### Worked example: a target mean nearest-neighbour distance among crystals that contain yttrium

Task: search 10 crystals that contain yttrium for a mean nearest-neighbour distance of 1.7623 Å within 0.0200 Å, running PBEsol in VASP 6.6.1 for one candidate at a time. Each candidate's mean atomic mass is available from the start:

```
candidate,structure,mean atomic mass (u)
YScAg2,P4/mmm,87.4
Y3In2N5,R-3m,56.6
Y3AlSi6N8O6,Cm,27.9
Y3ScO6,P3m1,40.8
YScSi2O7,C2/c,27.5
YScN2,Fd-3m,40.5
YSc2AlN4,C2,32.7
La2YTaO7,Cmmm,60.0
LaYSc2O6,Fm-3m,41.4
CsYSn2O6,I-42m,55.5
```

Use the trend found earlier for crystals that contain yttrium: a higher mean atomic mass mostly means a larger mean nearest-neighbour distance.

1. First, YScN2. Its mean nearest-neighbour distance comes out as 2.3131 Å.
2. To bring the value down, we choose a lower mean atomic mass. YScSi2O7 has 27.5 u and gives 1.7288 Å.
3. Linear estimate from the last two results: a mean atomic mass of about 28.2 u. The closest remaining candidate is Y3AlSi6N8O6, at 27.9 u. It gives 1.7632 Å.

This crystal meets the tolerance and ends the search.